The aim was to find, among 11 crystals of space group Pmm2, a crystal with a minimum direct gap of 2.730 eV within 0.080 eV. Calculations used PBE in SIESTA, one candidate after another. Earlier calculations give the mean nearest-neighbour distance of every candidate. These values are listed below.

```
candidate,mean nearest-neighbour distance (Å)
BaZrSnPbO6,2.22
ZnCdSeS,2.48
Ba2ZrTiO6,2.16
MgZnO2,2.00
Mg2ScTaO6,1.94
Mg2Zn2Te3Se,2.63
Ba2In2O5,2.24
MgCdSeS,2.55
LuGaAsP,2.53
Zr3HfSe8,2.69
CsScSO,2.38
```

Among crystals of space group Pmm2, a larger mean nearest-neighbour distance mostly goes with a smaller minimum direct gap, according to earlier results. This trend guided the search. For MgZnO2, the first candidate, the minimum direct gap is 1.635 eV. To raise the result, we chose Mg2ScTaO6, whose mean nearest-neighbour distance is smaller (1.94 Å). This gives 2.789 eV. The result lies within the tolerance. This crystal is the one sought for a target of 2.730 eV, found after two runs.